The aim is to find the share of In replaced by Al at which the mean nearest-neighbour distance of Sc3In2N5 (I4/mmm) equals 2.148 Å to within 0.005 Å. I use PBE calculations carried out with VASP 6.6.1. For this question I was limited to 0, 25, 50, 75 and 100 %.

A first calculation at 75 % results in 2.134 Å. Since the result is too low and one run does not indicate the direction, I add a run at 50 %, which gives 2.161 Å. No setting met the target. The target of 2.148 Å lies between the results for 50 % and 75 %, which are neighbouring settings, but neither result is within the tolerance. The closest is 50 %, with 2.161 Å. A linear interpolation between the two suggests the target would be reached at about 62 %.